Calculations with PBEsol in VASP determine the strain along [110] under uniaxial stress at which the mean nearest-neighbour distance of AlN (rock salt) comes to 2.0125 Å, within 0.0020 Å. The choice of setting is restricted to -3, -2, -1 and 0 %.

First run: 0 %, with 2.0224 Å. The current value is too high. It is known that stretching a crystal usually moves its atoms apart, so the search moves to -2 % and obtains 2.0003 Å. A straight line through the last two runs reaches the target at about -0.9 %. The nearest available setting, -1 %, gives 2.0113 Å. This meets the target within the tolerance, and no further runs are needed.